We ask at which share of In replaced by Al the formation energy of In4As3P (Pmm2) reaches -0.2027 eV/atom, within 0.0100 eV/atom, and answer this with PET-OMAD-S calculations in UPET. No settings other than 0, 25, 50, 75 and 100 % were considered in the runs.

The search opens with a run at 25 %, which gives -0.2572 eV/atom. This is too low, and a single run does not show which way to go, so a second run is made at 50 %. It gives -0.3177 eV/atom.

The last two runs, joined by a straight line, point to roughly 2 %. At 0 %, the closest setting available, the value is -0.1968 eV/atom. That result is close enough to the target, so no further runs are needed. In total the search took three runs.